The task is to find which of 9 crystals with the zinc-blende structure has a minimum direct gap of 5.1 eV, within 0.2 eV. We calculate the minimum direct gap one candidate at a time with B3LYP in PySCF 2.15.1. These calculations use structures previously relaxed with r2SCAN.

The following table gives the mean atomic mass of every candidate.

| candidate | mean atomic mass (u) |
|---|---|
| GaSb | 95.7 |
| HgS | 116.3 |
| BSb | 66.3 |
| SiSn | 73.4 |
| GaP | 50.3 |
| SiC | 20.0 |
| AlP | 29.0 |
| GaN | 41.9 |
| GaAs | 72.3 |

Within crystals with the zinc-blende structure, a higher mean atomic mass mostly means a smaller minimum direct gap, as earlier results show. This trend steers the selection.

The first calculation, for GaP, returns a minimum direct gap of 3.0 eV. Below target. Next comes SiC, with a lower mean atomic mass (20.0 u), and the result is 6.4 eV. A straight line through the last two results puts the target at a mean atomic mass of about 31.6 u. The closest remaining candidate is AlP, at 29.0 u, and it gives 4.7 eV. After three runs, the search stops with no hit. The rule that guides it points to a mean atomic mass from 20.0 u to 29.0 u, and the remaining candidates all lie outside that window. AlP comes closest, with 4.7 eV.